We have 14 crystals of space group P4/nmm. We want one with a volume per atom of 19.5 Å³, give or take 0.3 Å³. Each candidate is calculated in turn, using PBEsol in VASP 6.6.1. Each candidate's mean atomic mass is known in advance. The table gives it:

```
candidate  mean atomic mass (u)
CrWO6                      41.5
ZrCuSiP                    53.5
LiAgS                      49.0
YIr2Si2                   105.9
GaIrRe6                   172.4
CaFeAsF                    47.5
MgPbO2                     65.9
MnPtSb                    123.9
ScAg                       76.4
SrAg2As2                   90.6
ScAlN2                     25.0
CaHf2Pb2                  162.3
EuZn2Ge2                   85.6
YN                         51.5
```

For crystals of space group P4/nmm, past results show a trend. When the mean atomic mass is higher, the volume per atom is mostly larger as well. We let this guide the search.

The first candidate is LiAgS. Its volume per atom comes out at 15.4 Å³. With the result below the target, the search moved to SrAg2As2, whose mean atomic mass is higher at 90.6 u, and obtained 21.5 Å³. A linear estimate from the last two results points to a mean atomic mass near 77.0 u. The closest remaining candidate is ScAg, with 76.4 u. Its result is 19.6 Å³. This crystal meets the target, 19.5 Å³, and we stop after three runs.